In this section I look for the biaxial strain in the (001) plane that brings the minimum direct gap of SrZrO3 (Imma) to 3.65 eV, within 0.01 eV, with calculations done in GPAW 26.7.0 at the PBE level. Only the settings -2.4, -1.6, -0.8 and 0 % were available for the runs.

Starting at 0 %, the calculation returns 3.70 eV. Run one used an end setting and came out too high. That leaves settings on one side only. Next is -1.6 %, which gives 3.66 eV. Finally, -1.6 % gives 3.66 eV, meeting the target of 3.65 eV after two runs.